Matching a prescribed mean nearest-neighbour distance within crystals of space group Pmmn

Among 12 crystals of space group Pmmn, one with a mean nearest-neighbour distance of 2.331 Å within 0.020 Å is sought. Candidates are calculated one after another using LDA in SIESTA 5.4.2.

The candidates and their previously known mean atomic mass are as follows.

```
candidate  mean atomic mass (u)
ZrHfN2                     74.4
WMoSe4                     99.3
CuAg                       85.7
FeNi                       57.3
NiSi                       43.4
WMoTe4                    131.7
AlCu3                      54.4
Nb2O5                      38.0
WMoS4                      68.0
VMoS4                      45.9
Ni3Mo                      68.0
CdPbS2                     95.9
```

Earlier results for crystals of space group Pmmn show that those with a higher mean atomic mass mostly have a larger mean nearest-neighbour distance. This trend guides the choice of candidates. The search begins with FeNi, whose mean nearest-neighbour distance comes out as 2.407 Å. Since the result is too high, VMoS4 is chosen next for its lower mean atomic mass (45.9 u). Its calculation yields 2.339 Å. This crystal thus meets the target of 2.331 Å within the tolerance and ends the search after two runs.